## Picking one of the crystals of four elements by its maximum zone-centre phonon frequency without LO shift

This section searches 13 crystals of four elements for one with a maximum zone-centre phonon frequency without LO shift of 949.52 cm⁻¹. A deviation of 20.00 cm⁻¹ is allowed. Each candidate is calculated separately with CHGNet 0.3.0 in the chgnet package. We begin with known values. The following table gives the mean nearest-neighbour distance of each candidate from earlier calculations.

| candidate | mean nearest-neighbour distance (Å) |
|---|---|
| TaV2BiO10 (Pm) | 1.84 |
| ScFeBi2O6 (R3) | 2.10 |
| HfNbV2O8 (P2) | 1.96 |
| Ba2TaRuO6 (Fm-3m) | 2.20 |
| BaSrZnO3 (Imm2) | 2.25 |
| SiGeSnO6 (P2) | 1.70 |
| La2ScFeO6 (R-3) | 2.11 |
| SrTiFe2O6 (P4/mmm) | 2.03 |
| La2MnFeO6 (P4/mmm) | 2.13 |
| LaTi2BiO6 (R32) | 2.10 |
| AlTlBi2O6 (P4/mmm) | 2.09 |
| Sr2HfMnO6 (P4/mmm) | 2.12 |
| LaHf2CuO6 (P4/mmm) | 2.20 |

We use a trend to guide the search. For crystals of four elements, earlier results link a larger mean nearest-neighbour distance to a lower maximum zone-centre phonon frequency without LO shift in most cases. For the first run, I chose ScFeBi2O6. Its calculated maximum zone-centre phonon frequency without LO shift is 599.49 cm⁻¹. Since the value is too low, the search moves to a smaller mean nearest-neighbour distance. The next candidate is SiGeSnO6, with 1.70 Å. It gives 1000.29 cm⁻¹. The last result is above the target. So I looked for a larger mean nearest-neighbour distance. HfNbV2O8 has a mean nearest-neighbour distance of 1.96 Å and gives 724.07 cm⁻¹. The result falls short of the target. The next crystal needs a smaller mean nearest-neighbour distance. TaV2BiO10 fits this with 1.84 Å. Its result is 938.99 cm⁻¹. This crystal meets the target. No further candidates need to be checked.